Target: a mean nearest-neighbour distance of 1.6485 Å ± 0.0010 Å for AlBN2 (P3m1), by adjusting the biaxial strain in the (0001) plane. Calculations: LAK, VASP 6.6.1. Runs are restricted to -3.6, -2.4, -1.2 and 0 %, and no other settings can be requested.

The search begins at -3.6 %, with a result of 1.6270 Å. The value so far is too low. Since stretching a crystal usually moves its atoms apart, the next setting is -1.2 %, which gives 1.6413 Å.

A straight line through the last two runs reaches the target at about 0.0 %. The nearest available setting is 0 %, which gives 1.6482 Å. This meets the target of 1.6485 Å within tolerance, and the search ends after three runs in total.